We want the share of Sb replaced by As at which AlGa4Sb5 (Imm2) has a volume per atom of 26.383 Å³, to within 0.300 Å³. The runs below use r2SCAN in VASP 6.6.1. Keep in mind that the calculations are available at 0, 40, 60, 80 and 100 % and at no other settings.

A first calculation at 80 % returns 23.911 Å³. That is too low, and a single run does not tell us which way to move. A second run at 40 % gives 26.377 Å³. This is acceptably close to the target of 26.383 Å³, so the search is complete.